## Selecting one of the crystals that contain magnesium by its minimum direct gap

A crystal with a minimum direct gap of 2.082 eV, within 0.100 eV, is sought among 10 crystals that contain magnesium. One candidate at a time is calculated with LDA in SIESTA. Before these calculations, the structures were relaxed with PBE. For all candidates, the mean atomic mass is known in advance, as listed below.

```
candidate           mean atomic mass (u)
MgZnGe2O6 (Pmc2_1)                  33.1
Sr3MgNb2O9 (P-3m1)                  41.1
Mg4ScNbO8 (I-4)                     25.9
MgZnSi2O6 (Pmc2_1)                  24.2
MgZnSn2O6 (Pmc2_1)                  42.3
SrMgF4 (Cmc2_1)                     31.3
MgCO3 (Pnma)                        16.9
Mg2Zn2TeSe3 (P3m1)                  68.0
MgNb2O6 (Cmmm)                      34.0
MgZnO2 (R-3m)                       30.4
```

We rely on a trend found in earlier results for crystals that contain magnesium. A higher mean atomic mass there mostly comes with a smaller minimum direct gap. This trend informs which candidate to try.

The search starts with MgZnSn2O6, which gives 1.314 eV. Since the value is too low, MgNb2O6 is taken next for its lower mean atomic mass of 34.0 u. The result is 2.092 eV. This crystal meets the target within the tolerance. The search is complete.